This exercise looks for a maximum zone-centre phonon frequency without LO shift of 207.9 cm⁻¹, within 20.0 cm⁻¹, among 11 crystals that contain indium. Candidates are run one after the other with PBE+D3 in GPAW 26.7.0. The following table gives the volume per atom of the candidates, taken from earlier calculations.

| candidate | structure | volume per atom (Å³) |
|---|---|---|
| InTe | rock salt | 30.1 |
| InBSbAs | P3m1 | 23.0 |
| InP | zinc blende | 25.8 |
| In2AsP | P-4m2 | 27.2 |
| In2SbP | P-4m2 | 30.2 |
| InSb | zinc blende | 35.2 |
| InAs | wurtzite | 28.7 |
| Li2InPb | Heusler | 20.2 |
| InN | wurtzite | 15.7 |
| In2AsP | P3m1 | 27.2 |
| InSb | wurtzite | 35.2 |

Earlier results for crystals that contain indium suggest a rule. Those with a larger volume per atom mostly show a lower maximum zone-centre phonon frequency without LO shift, and this steers the choice.

For In2AsP (P3m1), the first candidate, the calculation gives 299.8 cm⁻¹.

Since the value is above the target, the next choice is InTe, whose volume per atom is larger at 30.1 Å³. The result is 81.2 cm⁻¹.

Drawing a straight line through the last two results gives a volume per atom of about 28.4 Å³ for the target. Next, then, is InAs (28.7 Å³), with 208.8 cm⁻¹.

The search ends with this crystal, which meets the target after three runs.